A crystal with a maximum zone-centre phonon frequency without LO shift of 244 cm⁻¹, within a tolerance of 10 cm⁻¹, is sought among 16 crystals that contain cadmium. Calculations are performed one crystal at a time, with LDA in SIESTA.

The bulk modulus of each candidate is known from earlier calculations and is listed below.

| candidate | bulk modulus (GPa) |
|---|---|
| LiCdN (half-Heusler) | 109 |
| ZnCdHgSe3 (P3m1) | 67 |
| Li2CdPb (Heusler) | 46 |
| MgGa4CdO8 (F-43m) | 183 |
| InCdBiTe (R3m) | 45 |
| Cd3Te2Se (I-4m2) | 52 |
| Mg2Cd2TeSe3 (P3m1) | 50 |
| Li2CdSi (Heusler) | 59 |
| Zn3CdCl8 (R-3m) | 31 |
| ZnCd2Hg2Se5 (Imm2) | 63 |
| CsCd4P3 (R-3m) | 57 |
| Cs2CdPbI6 (Fm-3m) | 25 |
| Cd2HgSeS2 (P3m1) | 65 |
| MgCdHgTe3 (P3m1) | 45 |
| MgCdHgS3 (P3m1) | 66 |
| In2Cd (antifluorite) | 49 |

The choice of candidates is guided by earlier results for crystals that contain cadmium, in which a higher bulk modulus mostly goes with a higher maximum zone-centre phonon frequency without LO shift.

The search begins with LiCdN, giving 365 cm⁻¹. Since the value was above the target, ZnCdHgSe3 was tried next, with a lower bulk modulus of 67 GPa. The result was 241 cm⁻¹. With this result inside the tolerance, the search among the crystals was concluded after two runs.